Which biaxial strain in the (0001) plane brings the volume per atom of ZnCr4SiC2 (P-6m2) to 10.58 Å³, within 0.02 Å³? Calculations with PBEsol in VASP can answer this. It should be said that the calculations are restricted to -1.6, -0.8, 0, +0.8 and +1.6 %.

At 0 %, the calculation gives 10.48 Å³.
Because stretching a crystal usually gives it more volume, and the current value is too low, the appropriate next step is +0.8 %. The run there gives 10.58 Å³.
The result is within the tolerance, which ends the search after two runs.